For CoNi2WO6 (R3), a mean nearest-neighbour distance of 1.9763 Å is targeted, with a tolerance of 0.0010 Å. The pressure is varied, and each setting is calculated with PET-OMat-S in UPET 0.3.1. Only the settings 0, 2, 4, 6 and 8 GPa are accessible in the calculations.

The initial setting is 0 GPa. It gives 1.9816 Å. It is known that pressure usually brings the atoms closer together. With the current value too high, this fixes the side on which the next setting lies. The run at 2 GPa gave 1.9763 Å. With this result, the target of 1.9763 Å is met within the tolerance. The search is complete.